Which of 10 crystals of space group R-3m has a mean nearest-neighbour distance of 3.11 Å, within 0.04 Å? The candidates are calculated one by one with MACE-MPA-0 in MACE. The table below lists the candidates together with their mean atomic masses, which are already known.

| candidate | mean atomic mass (u) |
|---|---|
| CoPt | 127 |
| AlInCu2O4 | 42 |
| B | 11 |
| HfTa2Nb2C5 | 79 |
| Si3Sn2 | 64 |
| Hf2BC | 95 |
| K2ZrB2O6 | 26 |
| Ga2CO | 42 |
| Na3AgO2 | 35 |
| LuYHg6 | 183 |

The choice is guided by earlier results for crystals of space group R-3m, in which those with a higher mean atomic mass mostly also have a larger mean nearest-neighbour distance.

The first candidate is Hf2BC, whose mean nearest-neighbour distance comes out as 2.35 Å. The result lies below the target. Moving to a higher mean atomic mass, the next candidate is LuYHg6, at 183 u, and it gives 3.09 Å. This crystal is therefore the one sought, and the search ends.